Here the biaxial strain in the (001) plane is varied until the in-plane stress of BaSe (rock salt) comes to 1.918 GPa, allowing 0.200 GPa either way. Each run is a PBEsol calculation in Quantum ESPRESSO. Of all the settings one might want, only -2, -1, +1 and +2 % can actually be computed.

I started at -2 %, which gives -2.384 GPa. Here it helps to recall that more stretching needs more tensile stress. The value is currently too low, so the next run uses +1 % and gives 0.965 GPa. A straight line through the last two runs reaches the target at about +1.9 %. The nearest available setting is +2 %, which gives 1.797 GPa. That counts as a match for the target, and the search is finished after three runs.